To find which of 12 crystals that contain bismuth reached a maximum zone-centre phonon frequency without LO shift of 802.6 cm⁻¹, within 20.0 cm⁻¹, candidates were calculated singly with MACE-MPA-0+D3(BJ) in MACE.

The volume per atom of the candidates had been calculated before, and the values appear in the table below.

| candidate | structure | volume per atom (Å³) |
|---|---|---|
| GeBiTe3 | R-3 | 32.179 |
| Bi3SbTe4Se2 | Pm | 31.604 |
| LiHfTiBiO6 | F-43m | 12.549 |
| NaHf2BiO6 | I-42m | 13.220 |
| Ba2YBiO6 | P4/mmm | 16.234 |
| ScPb2BiO6 | Imm2 | 14.800 |
| Li2NbBiO6 | R-3 | 11.611 |
| BiClO | P4/nmm | 18.578 |
| Ca2TaBiO6 | C2/m | 14.082 |
| Bi3SbSe6 | R-3m | 27.787 |
| Sr2VBiO6 | I4/m | 13.972 |
| NaZr2BiO6 | P4/mmm | 14.210 |

For crystals that contain bismuth, earlier results suggested that a larger volume per atom usually meant a lower maximum zone-centre phonon frequency without LO shift, so the search followed that lead.

The search began with ScPb2BiO6, which gave 714.7 cm⁻¹. Since the value was below the target, LiHfTiBiO6 was tried next, with a smaller volume per atom of 12.549 Å³. The result was 890.7 cm⁻¹. A straight line through the last two results put the target at a volume per atom of about 13.676 Å³. Of the remaining candidates, Sr2VBiO6 came nearest, with 13.972 Å³, and it gave 690.9 cm⁻¹. The last two points, on a straight line, placed the target at a volume per atom of about 13.176 Å³. Among those left, NaHf2BiO6 with 13.220 Å³ came closest. Its result was 802.3 cm⁻¹. This crystal met the target, and the search ended there.